There are 10 crystals that contain oxygen. We need one with a density of 4.62 g/cm³ within 0.10 g/cm³. Each candidate is run separately with PBE+D3 in CP2K 2026.2. The search starts from the known mean atomic mass of each crystal, listed here.

```json
[
  {"candidate": "PbO (P4/nmm)", "mean atomic mass (u)": 112},
  {"candidate": "Si3Sb2O9 (P6_3/m)", "mean atomic mass (u)": 34},
  {"candidate": "ZnCdSn2O4 (I4mm)", "mean atomic mass (u)": 60},
  {"candidate": "Cd4B3SbO10 (Cm)", "mean atomic mass (u)": 42},
  {"candidate": "Li4Te6CO (P-62m)", "mean atomic mass (u)": 68},
  {"candidate": "GaInO2 (R3m)", "mean atomic mass (u)": 54},
  {"candidate": "Ga2InBiO6 (R3)", "mean atomic mass (u)": 56},
  {"candidate": "Ge2CO2 (I-4m2)", "mean atomic mass (u)": 38},
  {"candidate": "LaAlO3 (R-3c)", "mean atomic mass (u)": 43},
  {"candidate": "Ag2SiPbO4 (Pmmm)", "mean atomic mass (u)": 64}
]
```

Guide for the choice: among crystals that contain oxygen, a higher mean atomic mass has mostly come with a higher density in earlier results.

Run 1 is Si3Sb2O9. The density comes out at 4.02 g/cm³. The value falls short. A crystal with a higher mean atomic mass should help. LaAlO3, at 43 u, gives 6.45 g/cm³. Linear estimate from the last two results: mean atomic mass near 36 u. Closest remaining candidate: Ge2CO2, at 38 u. Result: 5.08 g/cm³. Search closed. Based on the results so far and the search rule, the target crystal should have a mean atomic mass between 34 u and 38 u. No untried candidate falls in that range. The closest result was that of Ge2CO2, at 5.08 g/cm³.